### Identification of a crystal with a specified shear modulus among crystals of space group P3m1 that contain arsenic

The aim is to identify which of 11 crystals of space group P3m1 that contain arsenic has a shear modulus of 31.2 GPa, within 1.0 GPa. The shear modulus is calculated for one candidate at a time with PET-MAD-S 1.6 in UPET 0.3.1. For each candidate, the mean nearest-neighbour distance has been obtained in earlier calculations. These values are listed here.

```
candidate    mean nearest-neighbour distance (Å)
Al3In3Sb5As                               2.6891
Ga3AsPN                                   2.1737
Al3Sb2As                                  2.5696
AlGa4InAs6                                2.4716
Al2InAsP4                                 2.3836
Zn2AsI                                    2.4755
PdPtSbAs                                  2.6738
GaIn2SbAs2                                2.5853
Ga3As2P                                   2.4063
InBAsP                                    2.1518
Al3SbAs2                                  2.4957
```

Among crystals of space group P3m1 that contain arsenic, a larger mean nearest-neighbour distance has mostly been found together with a lower shear modulus in earlier results, and the search is guided accordingly. GaIn2SbAs2 was calculated first and yielded 25.2 GPa. To bring the value up, the next pick had a smaller mean nearest-neighbour distance. It was Al3SbAs2, whose mean nearest-neighbour distance was 2.4957 Å, and the result was 34.5 GPa. Joining the last two results by a straight line, the target corresponds to a mean nearest-neighbour distance of approximately 2.5275 Å. The calculation for Al3Sb2As, the nearest remaining candidate at 2.5696 Å, gave 30.9 GPa. This is within the tolerance of the target, so this crystal is the one sought, and the search was ended after three runs.